Screening crystals that contain lithium for a given bulk modulus

Which of 9 crystals that contain lithium has a bulk modulus of 38.60 GPa, within 0.80 GPa? We answer this by calculating the bulk modulus of one candidate after another with PBE+D3(BJ) in SIESTA 5.4.2. Earlier calculations provide the volume per atom of each candidate, listed as follows.

```
candidate    structure  volume per atom (Å³)
LiAgCl2           R-3m                  18.8
LiBr         rock salt                  19.8
LiBr          wurtzite                  24.5
BaLiTeF         P4/nmm                  24.2
LiBr       zinc blende                  24.5
Li2SnF6          P-31m                  10.9
LiBr         NiAs type                  19.8
BaLiP            P-62m                  25.0
Li2CuBr3         P-3m1                  19.5
```

The choice of candidates follows a trend from earlier results for crystals that contain lithium: a larger volume per atom mostly comes with a lower bulk modulus.

For LiBr (NiAs type), the first candidate, the bulk modulus comes out as 31.79 GPa. This is below the target, so a crystal with a smaller volume per atom is next: LiAgCl2, with 18.8 Å³. It gives 41.38 GPa. A straight line through the two most recent results meets the target at a volume per atom near 19.1 Å³. The nearest remaining candidate, Li2CuBr3 with 19.5 Å³, gives 38.54 GPa. It is the crystal that was looked for, and the search ends here.